## Adjustment of strain along [11-20] under uniaxial stress to set the volume per atom of Zr3HfTi2N6 (P-3m1)

For Zr3HfTi2N6 (P-3m1), the strain along [11-20] under uniaxial stress is adjusted until the calculated volume per atom lies within 0.008 Å³ of 11.018 Å³. All runs use PBEsol in VASP. Only the settings 0, +1, +2 and +3 % can be computed.

The first run, at +1 %, gives 10.961 Å³.

The setting +3 % is chosen next, since the value so far is too low and stretching a crystal usually gives it more volume. The calculation at +3 % gives 11.066 Å³.

A straight line through the two most recent runs puts the target at roughly +2.1 %. The next run uses +2 %, the closest possible setting, and yields 11.014 Å³.

The tolerance is met, and no further runs are needed. The search took three runs.